# Searching among crystals of space group P3m1 that contain tin for a wanted maximum zone-centre phonon frequency without LO shift

Among 9 crystals of space group P3m1 that contain tin, I searched for the one whose maximum zone-centre phonon frequency without LO shift is 440 cm⁻¹, with a tolerance of 30 cm⁻¹. I calculated the maximum zone-centre phonon frequency without LO shift for each candidate in turn using r2SCAN in the unnamed code. The following table shows the mean nearest-neighbour distance of the candidates, as known from earlier calculations.

```json
[
  {"candidate": "MgSnN2", "mean nearest-neighbour distance (Å)": 2.04},
  {"candidate": "Si4SnC5", "mean nearest-neighbour distance (Å)": 1.90},
  {"candidate": "Si5Sn", "mean nearest-neighbour distance (Å)": 2.39},
  {"candidate": "SrCdSnH2", "mean nearest-neighbour distance (Å)": 2.04},
  {"candidate": "NiCuSn", "mean nearest-neighbour distance (Å)": 2.52},
  {"candidate": "Si2GeSn", "mean nearest-neighbour distance (Å)": 2.43},
  {"candidate": "Si7SnC8", "mean nearest-neighbour distance (Å)": 1.89},
  {"candidate": "SnPbC2", "mean nearest-neighbour distance (Å)": 2.22},
  {"candidate": "InAgAuSn", "mean nearest-neighbour distance (Å)": 2.83}
]
```

Since earlier results for crystals of space group P3m1 that contain tin show that a larger mean nearest-neighbour distance mostly means a lower maximum zone-centre phonon frequency without LO shift, I used the mean nearest-neighbour distance to decide where to look next.

My first calculation was for InAgAuSn, with a result of 162 cm⁻¹.

Because the result was too low, I looked for a smaller mean nearest-neighbour distance and chose NiCuSn at 2.52 Å. I got 223 cm⁻¹.

This was too low, so I chose a crystal with a smaller mean nearest-neighbour distance next: Si5Sn, whose mean nearest-neighbour distance is 2.39 Å. It gave 493 cm⁻¹.

A linear estimate from the last two results pointed to a mean nearest-neighbour distance of about 2.42 Å. I picked Si2GeSn, with 2.43 Å, as the closest remaining crystal and obtained 457 cm⁻¹.

This crystal is the one I was looking for, so the search ended there.